Search over pressure for a wanted change in volume per atom of ZrVN2 (R-3m)

The aim of this search is to find the pressure at which the change in volume per atom of ZrVN2 (R-3m) reaches −3.254 %, within 0.100 %. Each setting is checked by a calculation with PET-OMat-S in UPET 0.3.1. No runs can be made between the listed settings, which are 2, 4, 6 and 8 GPa.

A first calculation at 6 GPa yields −2.527 %. This is too high, and a single run does not show which way the setting should move, so a second run follows at 4 GPa. It gives −1.723 %.

A straight line through the last two runs reaches the target at about 7.8 GPa. The nearest available setting is 8 GPa, which gives −3.296 %. The result is within the tolerance, so the workflow accepts it and stops the search.